At which biaxial strain in the (110) plane does the volume per atom of PbF2 (fluorite) come to 17.145 Å³, within 0.020 Å³? We answer this with WC calculations in GPAW. Calculations can be run at -1.6, -0.8, 0, +0.8 and +1.6 % and at no other settings.

We start at 0 % and obtain 16.923 Å³. The value so far is too low. Since stretching a crystal usually gives it more volume, the next run used +0.8 %, which gave 17.038 Å³. By a straight line through the last two points, the target lies near +1.54 %. At +1.6 %, the closest available, the result is 17.153 Å³. This is close enough to the target, and the search ends after three runs.